## Crystals that contain arsenic: screening by minimum optical phonon frequency

The aim is to find, among 8 crystals that contain arsenic, one with a minimum optical phonon frequency of 18 cm⁻¹ (tolerance 3 cm⁻¹). Candidates are calculated one by one using PET-OMat-S in UPET 0.3.1.

For each candidate, the bulk modulus is already known from earlier calculations and is given here.

| candidate | structure | bulk modulus (GPa) |
|---|---|---|
| TaNb3As2N2 | Pmm2 | 219.0 |
| GdYAs2 | R-3m | 69.9 |
| Ga7Sb2As2P3 | R3m | 58.0 |
| In8Sb3As4N | P3m1 | 43.4 |
| Ga4BiSbAs2 | Pmm2 | 46.2 |
| Nb3AsP2 | Fdd2 | 176.0 |
| GaIn2SbAs2 | I-4m2 | 46.8 |
| AlGa5Sb4As2 | Cm | 48.5 |

For crystals that contain arsenic, earlier results link a higher bulk modulus to a higher minimum optical phonon frequency in most cases, so candidates were chosen with this in mind.

The first candidate is AlGa5Sb4As2, with a minimum optical phonon frequency of 43 cm⁻¹. The value is above the target, so Ga4BiSbAs2 is chosen for its lower bulk modulus of 46.2 GPa. Its result is 44 cm⁻¹. The rule of thumb fails for Ga4BiSbAs2: its result is further from the target than before. Bulk modulus therefore cannot be the only factor, and the search continues. As the result exceeds the target, the next candidate has a lower bulk modulus. In8Sb3As4N (43.4 GPa) yields 19 cm⁻¹. As this is close enough to the target of 18 cm⁻¹, no further crystals were examined.